Controlling the minimum direct gap of NaYAsBr (R3m) with the thickness of a film with (11-20) faces

The question is at which thickness of a film with (11-20) faces the minimum direct gap of NaYAsBr (R3m) reaches 1.490 eV, within 0.001 eV. I answered it with LDA calculations in CP2K 2026.2. Only 4.1, 8.2, 12.4 and 16.5 Å are available as settings for the runs.

The first run is at 8.2 Å and gives 1.487 eV. The value is below the target. With a single point the direction is unknown, so I tried 12.4 Å next, which gives 1.490 eV. This is close enough to 1.490 eV, and the search ends after two runs.